# Searching films with (0001) faces for a chosen surface energy

The question was which of 9 films with (0001) faces reaches a surface energy of 0.996 J/m² within 0.040 J/m², and we answered it by calculating one candidate at a time with PET-OMAD-S in UPET 0.3.1. Earlier calculations provide the mean nearest-neighbour distance for the candidates, as summarised in the table.

<table>
<tr><th>candidate</th><th>crystal structure</th><th>film</th><th>mean nearest-neighbour distance (Å)</th></tr>
<tr><td>Al2O3(0001)</td><td>R-3c</td><td>6.5 Å</td><td>1.784</td></tr>
<tr><td>In2O3(0001)</td><td>R-3c</td><td>9.8 Å</td><td>2.083</td></tr>
<tr><td>SiO2(0001)</td><td>P3_221</td><td>9.1 Å</td><td>1.595</td></tr>
<tr><td>ScHf3(0001)</td><td>P6_3/mmc</td><td>10.1 Å</td><td>2.976</td></tr>
<tr><td>Ga2InAu2(0001)</td><td>P6_3/mmc</td><td>19.7 Å</td><td>2.629</td></tr>
<tr><td>Al3Cu2(0001)</td><td>P-3m1</td><td>15.2 Å</td><td>2.472</td></tr>
<tr><td>BaSn3(0001)</td><td>P6_3/mmc</td><td>10.8 Å</td><td>3.169</td></tr>
<tr><td>Ag(0001)</td><td>P6_3/mmc</td><td>4.7 Å</td><td>2.859</td></tr>
<tr><td>NbGe2(0001)</td><td>P6_222</td><td>9.1 Å</td><td>2.621</td></tr>
</table>

For films with (0001) faces, earlier results show a lower surface energy mostly where the mean nearest-neighbour distance is larger, so this trend guides the search. A first calculation for BaSn3(0001) yields a surface energy of 0.361 J/m². This is too low, so we turned to a crystal with a smaller mean nearest-neighbour distance: NbGe2(0001), whose mean nearest-neighbour distance is 2.621 Å, gives 1.682 J/m². The last two results, taken on a straight line, call for a mean nearest-neighbour distance near 2.906 Å, and the best match remaining, Ag(0001) with 2.859 Å, gives 0.969 J/m². This is within the tolerance, so the crystal sought has been found after three runs.